### Searching crystals of space group Imm2 for a wanted mean nearest-neighbour distance

From 14 crystals of space group Imm2, find one with a mean nearest-neighbour distance of 2.502 Å, to within 0.030 Å. Candidates are calculated singly with PBEsol in the unnamed code. Known in advance is the mean atomic mass of every candidate:

```
candidate	mean atomic mass (u)
W4SiGe7	106.0
Al2Ga2InP5	46.3
Ga3Bi2P	109.7
BaHf2PbO6	79.8
LaCeZn4	90.1
MgZn4O5	36.6
ZrSi2SnC2	48.4
Nb2CS	57.5
TaNbN2	75.5
Zn4CdSe4S	72.2
Cd2HgTe3	134.7
Zn4CdTeSe4	81.7
AlGa2As3	65.2
NaLiC2	13.5
```

To choose the next candidate, use the trend seen earlier for crystals of space group Imm2: those with a higher mean atomic mass mostly have a larger mean nearest-neighbour distance.

1. The first candidate is W4SiGe7, with a mean nearest-neighbour distance of 2.651 Å.
2. Above the target: a lower mean atomic mass is needed, and Zn4CdTeSe4, at 81.7 u, gives 2.487 Å.

That matches the target of 2.502 Å, and the search stops after two runs.